At which strain along [0001] under uniaxial stress does Ce2Pt3Ru3B4 (P6/mmm) have a mean nearest-neighbour distance of 2.287 Å, within 0.001 Å? This is determined with PET-OMat-S calculations in UPET. The answer must come from runs at -0.75, 0, +0.75 and +1.5 %, since these are the only settings that can be computed.

The search begins at +0.75 %, with a result of 2.296 Å.

Stretching a crystal usually moves its atoms apart. As the value is too high, −0.75 % is the next setting to try. It gives 2.287 Å.

The target is met within the tolerance, which ends the search.